Which of 12 crystals of two elements has a cohesive energy of 2.53 eV/atom, within 0.09 eV/atom? The cohesive energy is calculated with RPA@HF in VASP, one candidate at a time. The crystal structures were relaxed beforehand with HSE06. Candidates, with their mean atomic mass as already known:

```
candidate  structure  mean atomic mass (u)
BaO        NiAs type                  76.7
BP          wurtzite                  20.9
MgTe        wurtzite                  76.0
BaO2          I4/mmm                  56.4
BAs         wurtzite                  42.9
CdS        rock salt                  72.2
InBr            Cmcm                  97.4
InCl            Cmcm                  75.1
ZnS         wurtzite                  48.7
MgS         wurtzite                  28.2
Cu3P       ReO3 type                  55.4
MgSe       rock salt                  51.6
```

The choice of the next candidate follows a trend from earlier results for crystals of two elements: where the mean atomic mass is higher, the cohesive energy is mostly lower.

1. The first candidate is BAs. Its cohesive energy comes out as 4.26 eV/atom.
2. The result exceeds the target. Next comes MgTe, whose mean atomic mass is higher at 76.0 u. Result: 2.85 eV/atom.
3. A straight line through the last two results puts the target at a mean atomic mass of about 83.5 u. Of the remaining candidates, BaO comes nearest (76.7 u) and gives 4.70 eV/atom.
4. The result for BaO runs against the expected trend. The mean atomic mass does not fully determine the outcome. Further candidates follow. Since the value is above the target, the search moves to a higher mean atomic mass. InBr, at 97.4 u, yields 2.53 eV/atom.

With this result inside the tolerance, the crystal is identified and the search is complete after four runs.